### Searching films that contain oxygen for a chosen net spin moment per atom

In this example, the question is which of 9 films that contain oxygen has a net spin moment per atom of 0.101 μB, within 0.020 μB. We calculate the net spin moment per atom for one candidate at a time, using PBE in CP2K.

Here is the density of states near the Fermi level of every candidate, taken from earlier calculations:

| candidate | crystal structure | film | DOS within 0.2 eV of the Fermi level (states/eV per atom) |
|---|---|---|---|
| Cr5S4O6(001) | – | 7 Å, S at the surface | 0.33 |
| SrCdFeO4(001) | – | 12 Å, Cd at the surface | 0.21 |
| NbMnO4(100) | I-4m2 | 5.9 Å | 0.14 |
| Ru3W3Se2O10(100) | – | 10 Å, Se at the surface | 0.73 |
| Sr2VO4(001) | I4/mmm | 12.8 Å | 0.37 |
| VO2(001) | rutile | 4.3 Å | 0.31 |
| TiNbO4(100) | I-4m2 | 5.9 Å | 0.33 |
| V2SeO3(100) | – | 9 Å, Se at the surface | 0.44 |
| TiRuO4(010) | Cmmm | 6.7 Å | 0.50 |

For films that contain oxygen, earlier results show a common pattern: when the density of states near the Fermi level is higher, the net spin moment per atom is mostly smaller. Let's use that to pick candidates.

Starting with TiNbO4(100), the calculation yields 0.048 μB.

This is too low, so a crystal with a lower density of states near the Fermi level is taken next: VO2(001), with 0.31 states/eV per atom. It gives 0.112 μB.

This crystal matches the target, which ends the search after two runs.